For Al3AsP2 (P3m1), the band gap depends on the shear strain between [1-100] and [11-20]. The search seeks a band gap of 1.72 eV, within 0.03 eV. The calculations use ABINIT with G0W0@LDA. Structure relaxation was done earlier, with LDA. Runs can be made at 0, +2.25, +4.5 and +6.75 % only.

The first run is made at +6.75 %. The result is 1.30 eV. A result that is too low at an extreme setting leaves settings on one side only. The search therefore continued with +4.5 %. This run gave 1.49 eV. By a linear estimate, the target lies at about +1.8 %. The run is made at +2.25 %, the nearest possible setting. It yields 1.66 eV. The direction was right, but the step was too short. A run at 0 % follows. The result is 1.80 eV. The search ended without a suitable setting. The settings 0 % and +2.25 % are neighbours, and the target lies between their results. Neither result is within the tolerance. The closest is +2.25 %, with 1.66 eV. Linear interpolation places the target of 1.72 eV at about +1.3 %.

All runs are given in the following table. They appear in the order in which they were made.

```
strain (%)  band gap (eV)
6.75                 1.30
4.5                  1.49
2.25                 1.66
0                    1.80
```